Target density of states near the Fermi level of Hf4CN (Cmmm): search over thickness of a film with (100) faces

Runs with PBEsol in GPAW determine at which thickness of a film with (100) faces the density of states near the Fermi level of Hf4CN (Cmmm) comes to 0.65 states/eV per atom, within 0.02 states/eV per atom. Calculations can be run at 3.8, 7.5, 11.3 and 15 Å only.

The first run, at 3.8 Å, gives 0.92 states/eV per atom. Run one, at the limit of the range, gave too high a value, which leaves the settings on one side. Of these, 7.5 Å is next and yields 0.80 states/eV per atom. Right direction, too short a step. The next run, at 15 Å, gives 0.59 states/eV per atom. The results at 7.5 Å and 15 Å bracket the target. At 11.3 Å, between them, the result is 0.66 states/eV per atom. This is within the tolerance. The search is complete after four runs.